We want the pressure at which GeSn (zinc blende) has a maximum zone-centre phonon frequency without LO shift of 242 cm⁻¹, give or take 2 cm⁻¹. I used PBE in the unnamed code to find it. I can only run it at 0, 1.5, 3, 4.5 and 6 GPa.

Starting at 3 GPa, I got 234 cm⁻¹. The value is below the target. With a single run the direction is unclear, so I tried 6 GPa. That gives 249 cm⁻¹. Drawing a straight line through the last two points puts the target near 4.6 GPa. The nearest setting I can use is 4.5 GPa. It gives 242 cm⁻¹. That result meets the target within the tolerance. No further runs are needed.